The lattice parameter a of HfTiSi4 (Amm2) as a function of share of Si replaced by Ga

For HfTiSi4 (Amm2), the share of Si replaced by Ga is sought at which the lattice parameter a equals 3.67 Å within a tolerance of 0.01 Å. The lattice parameter a is calculated with SevenNet-l3i5 using SevenNet 0.13.0. Calculations are available only at 0, 5, 12.5 and 25 %.

The search begins at 0 %, where the result is 3.61 Å. A value that is too low at the very edge of the range leaves only one direction open. Accordingly, 5 % is tried next, with a result of 3.62 Å.

The last two results, joined by a straight line, point to about 30.0 %. The nearest available setting is used, at 25 %, and gives 3.67 Å. The result meets the target of 3.67 Å within the tolerance, so the search stops after three runs.